Target band gap of Y2TeSe2 (I-4m2): scan in pressure

This section finds the pressure giving Y2TeSe2 (I-4m2) a band gap of 0.26 eV, within 0.01 eV, using PBEsol calculations in FLEUR MaX-R8.1. Calculations are available only at 0, 2, 4 and 6 GPa.

At 6 GPa, the first calculation yields 0.19 eV.

The search started at an end of the setting range. That run gave a value below the target, so the remaining candidates all lie on one side of it. 4 GPa is next and gives 0.26 eV.

This is within the tolerance, and the search ends.